I looked for the pressure that brings the lattice parameter a of HC2 (P2_1/c) to 9.760 Å, within 0.020 Å, using r2SCAN+D3(BJ)-ATM in the unnamed plane-wave code and trying one setting after another. I should add that I can only run the calculations at 0, 1, 2 and 3 GPa and at nothing in between.

The first setting was 0 GPa, with a result of 9.938 Å. The value so far was too high, and since pressure usually shortens the lattice parameters, the next setting had to lie on the side that corrects this. I chose 1 GPa, which gave 9.755 Å. Since this lies within the tolerance, the search was complete after two runs.